We look for the pressure that gives K2Se (antifluorite) a minimum direct gap of 2.71 eV, within 0.02 eV. Each run is a PBE+SOC calculation in FLEUR. The crystal structures were relaxed beforehand with another method, PBEsol. You can run the calculation at 0, 1, 2 and 3 GPa, but at no other setting.

First we calculate at 0 GPa. This gives 2.28 eV.

Our first run took an end setting. The value came out too low. So we can only move in one direction. We try 2 GPa and get 2.59 eV.

A linear estimate from the last two runs gives about 2.8 GPa. The nearest setting available is 3 GPa. There we get 2.71 eV.

This is within the tolerance, so the search ends.